# Exercise: a search through crystals that contain molybdenum for a chosen formation energy

Using PBE+D3(BJ) in the unnamed plane-wave code, we look for a crystal with a formation energy of -0.470 eV/atom, within 0.030 eV/atom, among 11 crystals that contain molybdenum. The candidates are calculated one by one.

The table below lists the volume per atom for each candidate, taken from earlier calculations.

| candidate | volume per atom (Å³) |
|---|---|
| Mo4Te3Se2S3 (Cm) | 20.51 |
| MoPBr (P6_3mc) | 18.27 |
| TaMoSe4 (P-6m2) | 20.32 |
| W2Mo2TeSe7 (P3m1) | 20.30 |
| Cr2MoS6 (C2/m) | 16.15 |
| MoS2 (R3m) | 17.21 |
| Hf2WMoSe3S5 (Pm) | 20.15 |
| W3MoTe7Se (Pm) | 24.13 |
| VMoTe2SeS (P3m1) | 20.89 |
| MoTeSe (R3m) | 21.77 |
| NbMo3S8 (Pmm2) | 17.53 |

Among crystals that contain molybdenum, earlier results show the formation energy mostly rising with the volume per atom: a larger volume per atom usually means a higher formation energy. This guides the search.

Starting with NbMo3S8, we get a formation energy of -1.048 eV/atom. The value is too low, so we choose MoTeSe, which has a larger volume per atom of 21.77 Å³. The calculation gives -0.451 eV/atom. We are within the tolerance now, so the search stops here with this crystal after two runs.